The goal here is to find the pressure at which Si2GeSnO8 (Cmmm) has a volume per atom of 8.800 Å³, within 0.030 Å³. We answer this with PBEsol, using VASP. Keep in mind that the settings are fixed in advance. Only 0, 5, 10, 15 and 20 GPa can be used.

We start at 5 GPa. This gives 9.104 Å³. At this point the value is too high. It is known that pressure lowers the volume per atom, so the search moves to 10 GPa. The result there is 8.944 Å³. Following a straight line through the last two points, the target should lie near 14.5 GPa. So the next run is at 15 GPa, the closest setting, and gives 8.800 Å³. This meets the tolerance, and the search finishes.